Searching crystals of space group P2_1/c that contain fluorine for a chosen band gap

Among 8 crystals of space group P2_1/c that contain fluorine, we want one with a band gap of 6.12 eV, give or take 0.20 eV. The calculations use r2SCAN in VASP and treat one candidate per run.

We start from the mean nearest-neighbour distance of the candidates, taken from earlier calculations and collected in the table below.

| candidate | mean nearest-neighbour distance (Å) |
|---|---|
| Na3YF6 | 2.19 |
| ScOF | 2.09 |
| Li2CuF4 | 1.92 |
| K2CuF4 | 2.10 |
| Na3ScF6 | 2.09 |
| Na3LuF6 | 2.16 |
| Na2CuF4 | 2.02 |
| Na3InF6 | 2.13 |

To choose the next candidate, the workflow relies on earlier results for crystals of space group P2_1/c that contain fluorine: in these, a larger mean nearest-neighbour distance mostly comes with a larger band gap.

For the first candidate, Na3YF6, the calculation gives 7.59 eV.

Too high, so we choose a smaller mean nearest-neighbour distance. The next candidate is Na3InF6 (2.13 Å), which gives 6.18 eV.

With 6.18 eV, Na3InF6 meets the target. In total we needed two runs.